## WMoSiN (Pmm2): adjusting the strain along [010] under uniaxial stress to match a given Fermi velocity

The task: find the strain along [010] under uniaxial stress at which WMoSiN (Pmm2) has a Fermi velocity of 3.876 ×10⁵ m/s, give or take 0.010 ×10⁵ m/s. Each trial is an LDA calculation run in Elk 10.4.9. The structures used here were relaxed beforehand with PBE. For this exercise, a calculation can be done at 0, +1, +2 and +3 %, but not in between or beyond these values.

Our first try is at 0 %, and it comes out at 3.670 ×10⁵ m/s. We began at one end of the range and got a value below the target. The search can only continue in one direction now. Trying +2 % gives 3.815 ×10⁵ m/s. The last two runs define a straight line that meets the target at around +2.8 %. At +3 %, the closest setting, we get 3.870 ×10⁵ m/s. That is within the tolerance of the target, so no further runs are needed.